The question is which strain along [001] under uniaxial stress brings the density of Al2CuAg (Pmm2) to 6.06 g/cm³, within 0.01 g/cm³. Calculations with PBE in VASP 6.6.1 answer it. The set of possible settings is limited to 0, +1.5, +3 and +4.5 %.

The first run, at 0 %, gives 6.09 g/cm³. So far the result is too high. Since stretching a crystal usually lowers its density, the next setting is +1.5 %. It gave 6.06 g/cm³. This matches the target within the tolerance. The search ends here.